The question is which of the 16 films with (100) faces that contain oxygen reaches a work function of 5.150 eV within 0.100 eV. Each candidate gets its own calculation with PBE in the unnamed plane-wave code. Earlier calculations give the mean nearest-neighbour distance for each candidate. They are listed below.

| candidate | crystal structure | film | mean nearest-neighbour distance (Å) |
|---|---|---|---|
| CoCu2O3(100) | – | 8 Å, Co at the surface | 1.86 |
| VO2(100) | C2/m | 5.7 Å | 1.77 |
| GaCoAgO3(100) | Pmn2_1 | 4.0 Å | 1.96 |
| Ir5S2O8(100) | – | 11 Å, S at the surface | 2.01 |
| TiRuO4(100) | P-42_1m | 7.0 Å | 1.87 |
| Ba6Pd5Pb4O15(100) | – | 10 Å, Pb at the surface | 2.20 |
| Ru3W3Se2O10(100) | – | 10 Å, Se at the surface | 2.00 |
| ZrTi2O(100) | Cmmm | 4.7 Å | 2.15 |
| Sr2HfRuO6(100) | I4/m | 11.4 Å | 2.09 |
| TiWO4(100) | P-42_1m | 9.6 Å | 1.90 |
| Ir5Se2O8(100) | – | 11 Å, Se at the surface | 2.02 |
| Ba4Sr8As6O3(100) | – | 7 Å, Ba at the surface | 2.76 |
| Sr4As2O(100) | I4/mmm | 7.3 Å | 2.75 |
| Ba6Sr4Pd5O15(100) | – | 10 Å, Sr at the surface | 2.20 |
| Y2BiO2(100) | I4/mmm | 7.8 Å | 2.37 |
| YTiO3(100) | Pnma | 8.6 Å | 2.02 |

Among films with (100) faces that contain oxygen, those with a larger mean nearest-neighbour distance mostly have a smaller work function. Earlier results show this. The search uses it.

YTiO3(100) goes first and gives 3.204 eV. This is below the target. A candidate with a smaller mean nearest-neighbour distance is needed, and CoCu2O3(100) (1.86 Å) is chosen. It gives 5.213 eV. This crystal matches the target. The search ends after two runs.